The share of Mo replaced by Pb at which Mo (bcc) reaches a target lattice parameter a

We ask at which share of Mo replaced by Pb the lattice parameter a of Mo (bcc) reaches 3.176 Å, within 0.003 Å. We answer this with EAM calculations in LAMMPS 22 Jul 2025. Calculations are available only at 0, 1.85, 3.12 and 6.25 %.

At 0 %, the first calculation yields 3.150 Å.

Starting from the end of the range gives a value that falls short of the target. All remaining settings lie on one side. The next choice is 1.85 %, giving 3.165 Å.

Fitting a straight line to the last two points gives roughly 3.2 %. The nearest setting we can use is 3.12 %. It returns 3.176 Å.

The target is met at 3.12 %, with 3.176 Å. The search used three runs in total.